This search finds the biaxial strain in the (001) plane that brings the volume per atom of Al3AsP2 (Imm2) to 21.581 Å³, with a tolerance of 0.020 Å³. All runs were done with GFN1-xTB in tblite 0.8.0. Only the settings 0, +0.8, +1.6 and +2.4 % can be used here, so any value in between has to be judged from these runs.

Run 1 is at 0 % and yields 21.423 Å³. At this point the result is too low. It is known that stretching a crystal usually gives it more volume. Following that, the next run uses +1.6 %, and the value there is 21.728 Å³. Fitting a straight line to the last two runs gives about +0.83 %. The nearest available setting, +0.8 %, yields 21.579 Å³. This falls inside the tolerance, so no further runs are needed. In total the search took three runs.